The target is an ionisation energy of 6.17 eV, within 0.07 eV. There are 8 films with (10-10) faces to choose from. Each is calculated in turn with LDA in VASP. Relaxation of the structures was done earlier, with r2SCAN.

Earlier calculations report the band gap for all candidates. The values are collected in the following table.

```
candidate,crystal structure,film,band gap (eV)
SiGe(10-10),wurtzite,"16.9 Å, H-capped",0.54
ZrHfC2(10-10),R-3m,3.8 Å,0.30
Ga6SbAs5(10-10),P31m,18.2 Å,0.57
LiAgCl2(10-10),R-3m,5.4 Å,2.22
GeSn(10-10),wurtzite,"7.5 Å, H-capped",0.70
CdS(10-10),wurtzite,10.7 Å,1.31
ZnPbSeS(10-10),P6_3mc,10.2 Å,1.12
CsCdBr3(10-10),P6_3/mmc,19.8 Å,2.77
```

We choose candidates using a trend in earlier results for films with (10-10) faces. In these, the ionisation energy is mostly higher when the band gap is larger. The first candidate is ZnPbSeS(10-10). Its ionisation energy comes out at 5.47 eV. Since the value is too low, we move to a larger band gap. The candidate is LiAgCl2(10-10) (2.22 eV), which gives 6.20 eV. This is the crystal we were looking for. No more candidates are needed.